Which of 14 films with (100) faces has an ionisation energy of 4.93 eV, within 0.20 eV? The ionisation energy is calculated with PBE in SIESTA, one candidate at a time. Structural relaxation was carried out in advance with r2SCAN.

Values of the band gap are available for all candidates from earlier calculations. They are set out in the following table.

| candidate | crystal structure | film | band gap (eV) |
|---|---|---|---|
| LaTaSiGeO8(100) | I-4m2 | 10.4 Å | 2.5 |
| MgSb2O6(100) | P4_2/mnm | 7.1 Å | 1.9 |
| ZrGeO4(100) | Cmmm | 9.8 Å | 0.5 |
| ZnHg2TeS2(100) | Imm2 | 4.3 Å | 2.0 |
| Sr4CoCuN4(100) | C2/m | 6.2 Å | 0.2 |
| ScIn2N3(100) | Cmc2_1 | 16.0 Å | 1.3 |
| Cs2S3(100) | Cmc2_1 | 7.6 Å | 1.8 |
| YSc4N5(100) | C2/m | 18.8 Å | 0.3 |
| CuSbS2(100) | Pnma | 15.0 Å | 0.3 |
| In3AsP2(100) | Imm2 | 4.2 Å | 1.8 |
| Rb2SiI5Br(100) | I4mm | 15.8 Å | 0.4 |
| KHF2(100) | I4/mcm | 8.2 Å | 7.2 |
| BaZrO3(100) | I4/mcm | 11.9 Å | 3.5 |
| BaTeS2(100) | P-42_1m | 10.8 Å | 1.0 |

Among films with (100) faces, those with a larger band gap have mostly been found to have a higher ionisation energy as well. The choice is guided accordingly.

1. The first crystal calculated is ZnHg2TeS2(100), with an ionisation energy of 5.52 eV.
2. The value exceeds the target. Next, ScIn2N3(100) is chosen for its smaller band gap (1.3 eV), and 5.28 eV is obtained.
3. As the value lies above the target, BaTeS2(100) is selected, having a smaller band gap of 1.0 eV. It gives 5.05 eV.

This crystal is accordingly taken as the one that was looked for, and no further crystals are examined.